We look for the strain along [001] under uniaxial stress that gives TiPdSi2 (Pmc2_1) a volume per atom of 14.453 Å³, within 0.009 Å³. Each run is a PBEsol calculation in the unnamed code. Runs were possible at a fixed set of settings only. These were -3.6, -2.4, -1.2 and 0 %.

We start at -3.6 %. The result is 14.281 Å³. The current value is too low. Here the physics helps, since stretching a crystal usually gives it more volume. The next setting is therefore -2.4 %. It gives 14.340 Å³.

A straight line through the last two runs hits the target at about -0.1 %. The nearest available setting is 0 %. It gives 14.459 Å³. The value is within the tolerance. No further runs are needed.